We determine the biaxial strain in the (0001) plane at which the volume per atom of Ni2AsP (P-6m2) reaches 13.09 Å³ to within 0.02 Å³, using LDA calculations performed with CP2K 2026.2. Runs could be performed exclusively at 0, +1, +2 and +3 %, and no intermediate settings were considered.

The first run, at 0 %, gives 12.67 Å³.

The current value is too low. As stretching a crystal usually gives it more volume, the appropriate next setting is +1 %, for which the calculation returned 12.80 Å³.

The straight line through the preceding two runs meets the target at roughly +3.2 %. At the nearest available setting, +3 %, the result is 13.10 Å³.

The result agrees with the target of 13.09 Å³ within the tolerance, which concludes the search.